For GeSn (Imm2), the goal is a lattice parameter a of 4.3366 Å within 0.0050 Å, and the share of Ge replaced by Si that gives it is sought through PET-OMat-S calculations in UPET. Only the settings 0, 25, 50, 75 and 100 % were available for the runs.

At 25 %, the first run yields 4.3747 Å. This is too high, and one run does not show which way to go, so a second run is made at 75 %. It gives 4.3225 Å. According to a straight line through the two latest runs, the target should be met near 61 %. The nearest setting, 50 %, gives 4.3463 Å. None of the settings meets the tolerance. The results for 50 % and 75 %, which are neighbours, lie on either side of 4.3366 Å. Closest is 50 % with 4.3463 Å, and linear interpolation between the two places the target near 60 %.

All runs described above are listed below in the order in which they were made.

```
share replaced (%),a (Å)
25,4.3747
75,4.3225
50,4.3463
```